I want to find which of 14 crystals of three elements has a maximum zone-centre phonon frequency without LO shift of 453.7 cm⁻¹, within 20.0 cm⁻¹. I calculate the maximum zone-centre phonon frequency without LO shift for one candidate at a time with PET-MAD-S 1.6 in UPET 0.3.1.

I collected the volume per atom of the candidates from earlier calculations:

```
candidate  structure  volume per atom (Å³)
Ta4Nb3C7        R-3m                11.202
TaNbC2            Cm                11.213
Li2MgIn      Heusler                18.520
Al5As4P        I-4m2                22.430
ScAuHg2      Heusler                19.915
InAgSe2        I-42d                27.993
Al5P3N2          R3m                16.066
AlGa2N3         P3m1                11.064
InCuAu          Imma                17.448
La4SbAs3       Pm-3m                30.687
HfMo3N4        P-6m2                10.339
NaAsF4          R-3m                12.603
CdHgS2         P-4m2                25.783
LaAlSe3         R-3c                23.862
```

Among crystals of three elements, a larger volume per atom has mostly gone with a lower maximum zone-centre phonon frequency without LO shift in earlier results, so I let that guide the choice.

1. Candidate 1 is TaNbC2. Result: 611.5 cm⁻¹.
2. Too high. I moved to Al5P3N2, whose volume per atom is larger (16.066 Å³), and got 725.5 cm⁻¹.
3. The rule of thumb fails for Al5P3N2: the result moved away from the target. There is more to it than the volume per atom. To bring the value down I chose CdHgS2, whose volume per atom of 25.783 Å³ is larger. Its result is 273.1 cm⁻¹.
4. The last two results point, along a straight line, to a volume per atom near 21.904 Å³. I ran Al5As4P, whose volume per atom is 22.430 Å³, and got 440.8 cm⁻¹.

Close enough to 453.7 cm⁻¹. This is the one.